Exercise: which of 8 crystals that contain hafnium has a maximum zone-centre phonon frequency without LO shift of 234 cm⁻¹, within 20 cm⁻¹? The maximum zone-centre phonon frequency without LO shift is calculated one candidate at a time with HSE06 in the unnamed plane-wave code. For all candidates, the mean atomic mass is available beforehand:

| candidate | structure | mean atomic mass (u) |
|---|---|---|
| HfNbV2N4 | P4/mmm | 53.66 |
| HfTaGe | I4/mmm | 144.02 |
| KSrHf2O6 | P4/mmm | 57.97 |
| HfTiZn2O6 | R3 | 45.31 |
| ZrHf2N | Cmmm | 115.55 |
| HfTaSi | P4/nmm | 129.17 |
| HfZn2SnO6 | R3 | 52.40 |
| HfZnCu2S4 | I-42m | 62.40 |

Earlier results for crystals that contain hafnium show that those with a higher mean atomic mass mostly have a lower maximum zone-centre phonon frequency without LO shift. This guides the choice of the next candidate. For HfZn2SnO6, the first candidate, the calculation gives 665 cm⁻¹. The value exceeds the target, so the choice moves to a higher mean atomic mass. HfTaGe (144.02 u) gives 240 cm⁻¹. The result meets the target of 234 cm⁻¹, so this is the crystal that was looked for.